### The effective electron mass of crystals of three elements compared with a target value

A crystal with an effective electron mass of 0.47 mₑ, to within 0.05 mₑ, is to be found among 17 crystals of three elements. Each candidate is calculated in turn with LDA in CP2K 2026.2. Prior to these calculations, all structures were relaxed with r2SCAN.

The following table lists the candidates together with their minimum direct gap, taken from earlier calculations.

| candidate | structure | minimum direct gap (eV) |
|---|---|---|
| Zr2Al2O7 | C2/m | 3.479 |
| Zn5SeS4 | Imm2 | 1.559 |
| In2BN3 | P6_3mc | 0.456 |
| GeSn3O8 | Pmmm | 0.558 |
| Ga3AlN4 | Cm | 2.389 |
| ScGa5N6 | P3m1 | 2.015 |
| MgCr2O4 | I4_1/amd | 1.206 |
| AlB5N6 | R3 | 5.596 |
| Sc3Al2N5 | C2/m | 1.314 |
| Al8SbAs7 | Pm | 1.163 |
| ScIn5N6 | P31m | 0.665 |
| Zn6Te5S | P-4m2 | 1.013 |
| Cd5Te4Se | I-4 | 0.425 |
| La2Ti2O7 | Cmc2_1 | 2.902 |
| AlHO2 | Pa-3 | 5.464 |
| Al4CO4 | Cmc2_1 | 4.050 |
| Sc5Al3N8 | R-3m | 1.410 |

In the earlier results for crystals of three elements, the effective electron mass was mostly larger for crystals whose minimum direct gap is larger. This trend guided the order in which candidates were examined.

For the first candidate, AlHO2, a value of 0.38 mₑ is found.

The last value lies below the target. Moving to a larger minimum direct gap, AlB5N6 (5.596 eV) is calculated, and 0.44 mₑ is obtained.

The target 0.47 mₑ is thereby met, so this crystal was taken as the one looked for.